# Finding the strain along [010] under uniaxial stress that gives SiO2 (Pna2_1) a wanted band gap

We want the band gap of SiO2 (Pna2_1) to be 7.401 eV, within 0.006 eV, and vary the strain along [010] under uniaxial stress to get there. The calculations use HSE06@PBE in GPAW 26.7.0. Before these calculations, the structures had been relaxed with PBEsol. Possible runs are restricted to the settings 0, +1.2, +2.4 and +3.6 %.

At 0 % the result is 7.513 eV. Next run: +2.4 %, which gives 7.443 eV. It was chosen because the first run used a setting at one end of the range and gave too high a value, so all remaining candidates lie on one side. A linear estimate through the two latest runs points to about +3.8 %. Taking the nearest setting, +3.6 %, we obtain 7.398 eV. The result falls within the tolerance. No further runs are needed.